The ionisation energy of 11 films that contain arsenic is calculated one by one with PBE0@PBE in GPAW 26.7.0 until one comes within 0.060 eV of 5.659 eV. The crystal structures had been relaxed with PBE before these calculations.

Earlier calculations provide the band gap for every candidate, as listed in the table.

| candidate | crystal structure | film | band gap (eV) |
|---|---|---|---|
| Al2AsP(010) | Cm | 11.9 Å | 2.5 |
| K2Sn2SbAs(11-20) | P3m1 | 4.3 Å | 1.9 |
| Al2GaAsP2(11-20) | P3m1 | 5.9 Å | 1.8 |
| CaCd2As2(11-20) | P-3m1 | 8.9 Å | 1.5 |
| GaInAsP(11-20) | P3m1 | 4.1 Å | 3.3 |
| Ga5AsP4(010) | Cm | 5.9 Å | 1.8 |
| GaAs(10-10) | wurtzite | 10.5 Å | 2.2 |
| Al6Ga4As5P5(100) | – | 8 Å, P at the surface | 2.6 |
| BAsO4(100) | I-4 | 4.6 Å | 5.4 |
| AlAs(11-20) | wurtzite | 4.0 Å | 3.4 |
| Al3Ga2As2P3(100) | Imm2 | 5.9 Å | 1.7 |

Since earlier results for films that contain arsenic show a larger band gap mostly going with a higher ionisation energy, the band gap is used to guide the choice.

The first result is that of Al6Ga4As5P5(100): 6.156 eV. The result is too high. Turning to a smaller band gap, the next candidate is K2Sn2SbAs(11-20) (1.9 eV), which gives 3.805 eV. A straight line through the last two results puts the target at a band gap of about 2.5 eV. Of the candidates left, Al2AsP(010) comes nearest (2.5 eV), and it gives 6.305 eV. According to a straight line through the last two results, a band gap of about 2.3 eV should meet the target. The closest of the remaining crystals is GaAs(10-10), with 2.2 eV, which gives 5.628 eV. With this, the search has found the crystal it was looking for after four runs.